The strain normal to the plane of Zn3AlInO6 (R3m) is to be brought to -0.92 %, within 0.09 %, by choosing the biaxial strain in the (0001) plane. The calculations use Quantum ESPRESSO with PBEsol. Calculations can be done at -1, -0.5, +0.5 and +1 % and at no other setting.

A first calculation at +0.5 % yields -0.46 %. It is known that a crystal that is stretched in a plane usually gets thinner across it. With the current value too high, the search continues at +1 %, which yields -0.90 %. The result lies close enough to -0.92 %, so the search stops after two runs.